Finding a target maximum zone-centre phonon frequency without LO shift among crystals that contain gallium

Among 15 crystals that contain gallium, we looked for one with a maximum zone-centre phonon frequency without LO shift of 319.81 cm⁻¹, within 20.00 cm⁻¹. The maximum zone-centre phonon frequency without LO shift was calculated with PBE+D3 in CP2K 2026.2, candidate by candidate. The mean atomic mass did not need calculating. It was known for all candidates, as follows.

| candidate | mean atomic mass (u) |
|---|---|
| AlGa2As2P (I-4m2) | 57.9 |
| GaBSbAs (R3m) | 69.3 |
| GaInTe2 (P-6m2) | 109.9 |
| CaGaSnH (P3m1) | 57.4 |
| AlGaBi2 (P-4m2) | 128.7 |
| Ga3As2N (I-4m2) | 62.2 |
| GaSe (P-6m2) | 74.3 |
| AlGaBi2 (P3m1) | 128.7 |
| AlGa2BiAs2 (I-4m2) | 87.5 |
| GaIn3N4 (P-43m) | 58.8 |
| Ga2SbAs (R3m) | 84.0 |
| GaInSb2 (P3m1) | 107.0 |
| Ga2Au (antifluorite) | 112.1 |
| GaInP2 (P3m1) | 61.6 |
| GaInAsN (P3m1) | 68.4 |

Among crystals that contain gallium, a higher mean atomic mass had mostly gone with a lower maximum zone-centre phonon frequency without LO shift in earlier results. We used this to choose.

The first candidate was GaInP2. Its maximum zone-centre phonon frequency without LO shift came out as 350.98 cm⁻¹. The result was above the target. We chose Ga3As2N, whose mean atomic mass was higher at 62.2 u. It gave 432.65 cm⁻¹. Against the rule of thumb, Ga3As2N took us further from the target. Clearly mean atomic mass was not the only factor. The search continued. Since the value was too high, the next candidate needed a higher mean atomic mass. We took GaSe (74.3 u), which gave 329.26 cm⁻¹. This was the one. It met the target of 319.81 cm⁻¹, and the search ended after three runs.